Which of 11 crystals of four elements has a density of 5.1 g/cm³, within 0.3 g/cm³? I calculated the density with PBEsol in VASP 6.6.1, one candidate at a time. The known mean atomic mass of the candidates is as follows.

```
candidate    structure  mean atomic mass (u)
CoPt5Si2Ge          Pm                129.24
Ni3Pt3Si2Ge      I-4m2                 98.90
KGaSiO4           P6_3                 28.70
TaNbCo5Ru         Pmm2                 83.70
BePb4SeS4           Cm                104.50
Sr2NbSnO6         I4/m                 48.29
ScV3NiN5          Amm2                 32.65
VCo6Si3Ge3        P6mm                 54.36
HfW3Si6Ge2          Cm                 86.98
ScFe2BiO6       P4/mmm                 46.16
HfCoNiSi2         C2/m                 70.46
```

I relied on a trend seen in earlier results for crystals of four elements: where the mean atomic mass is higher, the density is mostly higher as well.

My first calculation was for ScFe2BiO6. The result is 7.4 g/cm³.

The result lies above the target, so the next candidate was KGaSiO4, with a lower mean atomic mass of 28.70 u. Its result is 3.2 g/cm³.

The linear estimate from the last two results is a mean atomic mass of about 36.60 u. Among the remaining crystals, ScV3NiN5 with 32.65 u is nearest, and its result is 3.7 g/cm³.

I made three runs in total and did not find the crystal I was looking for. By the rule behind the search and the values obtained, its mean atomic mass should lie between 32.65 u and 46.16 u. None of the candidates left untried falls in that window. The nearest value came from ScV3NiN5, with 3.7 g/cm³.